## Picking out one of the germanium-doped crystals by its substitution energy

The task is to pick, from 10 germanium-doped crystals, one with a substitution energy of 0.49 eV, allowing 0.10 eV either way. The substitution energy of each candidate is calculated with PET-OMat-S in UPET, one at a time.

Earlier calculations already give the distance to the site's neighbours of each candidate, as listed in the following table.

| candidate | crystal structure | defect | mean distance to neighbours (Å) |
|---|---|---|---|
| TiMo3C2N2 | P-3m1 | Ge-doped, cell of 32 atoms | 2.3708 |
| FeSi | CsCl type | Ge-doped, cell of 32 atoms | 2.4176 |
| Al6Ga | R-3m | Ge-doped, cell of 28 atoms | 2.8788 |
| GaSb | zinc blende | Ge-doped, cell of 32 atoms | 2.7187 |
| CoPdSi | P-62m | Ge-doped, cell of 27 atoms | 2.4322 |
| La2FeCoSi2 | P-4m2 | Ge-doped, cell of 24 atoms | 2.4103 |
| Ga2InAsP2 | P3m1 | Ge-doped, cell of 24 atoms | 2.5040 |
| Si3N4 | I-43d | Ge-doped, cell of 28 atoms | 1.8563 |
| Al2GaN3 | Cm | Ge-doped, cell of 24 atoms | 1.9075 |
| Al3Cu | P-3m1 | Ge-doped, cell of 36 atoms | 2.8025 |

Among germanium-doped crystals, earlier results show that the substitution energy is mostly lower when the distance to the site's neighbours is larger. This guided which candidate we tried. The calculation for Ge-doped CoPdSi, the first candidate, gives 0.88 eV. The result is above the target. Following the rule of thumb, we turn to a larger distance to the site's neighbours and try Ge-doped Ga2InAsP2 (2.5040 Å), which gives 1.03 eV. The result for Ge-doped Ga2InAsP2 moved away from the target, against the rule of thumb. So the distance to the site's neighbours is not all that counts, and we continue the search. Since we are above the target, we look for a larger distance to the site's neighbours. For Ge-doped GaSb it is 2.7187 Å, and the result is 0.74 eV. That is too high. The next candidate should have a larger distance to the site's neighbours, so we choose Ge-doped Al3Cu, with 2.8025 Å, and obtain 0.46 eV. This crystal fulfils the target of 0.49 eV. It is the one we were looking for, found after four runs.